Using the unnamed code with PBEsol, a series of runs for Al2O3 (R-3c) was made to locate the pressure that gives a maximum zone-centre phonon frequency without LO shift of 763.6 cm⁻¹ to within 3.0 cm⁻¹. Runs are restricted to 0, 3, 6, 9 and 12 GPa.

Starting at 0 GPa, the calculation yields 730.8 cm⁻¹. The first run was made at one end of the available range, and its result was too low. Only settings on one side of it therefore remain, and the next run uses 6 GPa, which gives 757.6 cm⁻¹. Moving in the same direction but further, to 9 GPa, yields 771.1 cm⁻¹. No available setting meets the target. Between the neighbouring settings 6 GPa and 9 GPa the results bracket 763.6 cm⁻¹, but both lie outside the tolerance. Linear interpolation gives about 7.3 GPa for the target, and the closest result is that of 6 GPa, at 757.6 cm⁻¹.

For reference, the runs discussed above are summarized below in chronological order.

<table>
<tr><th>pressure (GPa)</th><th>max. phonon at Γ, no LO shift (cm⁻¹)</th></tr>
<tr><td>0</td><td>730.8</td></tr>
<tr><td>6</td><td>757.6</td></tr>
<tr><td>9</td><td>771.1</td></tr>
</table>